We are given 15 crystals of space group Pm-3m and wish to find one whose volume per atom lies within 0.90 Å³ of 11.44 Å³. The volume per atom is computed for a single candidate at a time, with PBE in the unnamed code.

We start from the following table, which gives the known mean atomic mass of each candidate.

```
candidate  mean atomic mass (u)
LaB6                       29.1
GaCu3N                     54.9
GaCd3C                     83.8
ZrIn3N4                    61.5
Mg3ZnSe4                   56.8
IrCo3C                     76.2
Cs3SF                      90.0
Sc3InB                     52.1
Pr3InC                    109.9
NiRu3Si8                   48.9
Fe4N                       47.5
Sc3PbB                     70.6
CdSn3Te4                  122.4
Li8SO3                     11.3
GeSn3Te4                  117.4
```

For crystals of space group Pm-3m, earlier results indicate that the volume per atom is mostly larger where the mean atomic mass is higher. We let this steer the search. The first candidate is Pr3InC, whose volume per atom comes out at 25.69 Å³. To bring the value down, we move to Mg3ZnSe4, whose mean atomic mass of 56.8 u is lower. Its result is 20.53 Å³. The result is above the target. The next candidate should have a lower mean atomic mass, and LaB6, at 29.1 u, gives 10.25 Å³. Since the value is too low, we choose Fe4N, with a higher mean atomic mass of 47.5 u, and obtain 10.86 Å³. With this result we have found the crystal sought, and the search ends.